Here is the search for a transverse speed of sound of 2.76 km/s, within 0.08 km/s, among 15 crystals of four elements. Each candidate was calculated in turn with LDA in CP2K 2026.2. For each candidate, the volume per atom is known from previous calculations:

```
candidate           volume per atom (Å³)
Al2GaSb2P (P3m1)                   25.24
Al4TeSeS2 (Pm)                     24.99
Zn2HgSeS2 (P3m1)                   21.66
Al6SbAs4P (C222)                   22.82
Al3Ga2InP6 (P31m)                  20.63
ZnIn4CdO8 (F-43m)                  13.10
TiVCN (P4/mmm)                      8.88
GeSn2Te3Se (Cm)                    28.84
Ca6PbBiN2 (Fm-3m)                  22.19
Zn4TeSe2S (I-42m)                  22.24
GaInAsN (R3m)                      18.40
Cd2Hg2SeS3 (P3m1)                  25.40
SnPb2SeS2 (I4/mmm)                 24.80
Ga4SbAsP2 (P-42m)                  22.21
CdPbSeS (R3m)                      23.37
```

Among crystals of four elements, a larger volume per atom has mostly gone with a lower transverse speed of sound in earlier results. That steered which candidate I picked next. The first candidate was CdPbSeS, and its transverse speed of sound came out as 1.69 km/s. The value was below the target. Going to a smaller volume per atom meant GaInAsN, at 18.40 Å³, which gave 2.56 km/s. That is too low, so the next candidate needed a smaller volume per atom: ZnIn4CdO8, with 13.10 Å³. It gave 2.72 km/s. That puts it within the tolerance, so I stopped the search with this crystal.